A search was made for the biaxial strain in the (100) plane at which the minimum direct gap of AlB3N4 (P-4m2) equals 3.683 eV to within 0.020 eV, using r2SCAN as implemented in VASP 6.6.1. The underlying structures are those obtained from an earlier relaxation with PBEsol. Only the settings -2.25, -1.5, -0.75 and 0 % can be examined, as the runs are restricted to these values.

The first calculation, at 0 %, gives 4.016 eV. With the first run placed at one end of the range of settings and its result too high, the remaining candidates all lay on one side, and the following run, at -1.5 %, gave 3.811 eV. A straight line through the last two results reaches the target at about -2.44 %. The nearest available setting is -2.25 %, which gives 3.679 eV. That result falls within the tolerance, which brought the search to an end.